Here we search among 13 crystals with the cubic perovskite structure for one with a minimum direct gap of 5.7 eV, within 0.3 eV. Each candidate is calculated in turn with HSEsol in VASP 6.6.1. Before these calculations, the structures were relaxed with a different method, r2SCAN. The mean atomic mass needs no new calculation. The values for all candidates are these:

```
candidate	mean atomic mass (u)
PbTiO3	60.61
SrZrO3	45.37
SrHfO3	62.82
CaHfO3	53.31
RbCaF3	36.51
CsPbI3	144.16
RbMgF3	33.35
CaSnO3	41.36
SrSnO3	50.87
RbCdF3	50.97
NaPbI3	122.18
SnPbO3	74.78
CaTiO3	27.19
```

Among crystals with the cubic perovskite structure, a higher mean atomic mass has mostly gone together with a smaller minimum direct gap in earlier results. This helps us decide which candidate to try.

For the first candidate, RbMgF3, the calculation gives 9.5 eV. That is too high, so next comes a crystal with a higher mean atomic mass: SnPbO3, whose mean atomic mass is 74.78 u. It gives 4.1 eV. From the last two results, a straight line reaches the target at a mean atomic mass of about 62.50 u. We take SrHfO3 (62.82 u), the nearest remaining candidate, and get 5.6 eV. With this result inside the tolerance, the search has found its crystal after three runs.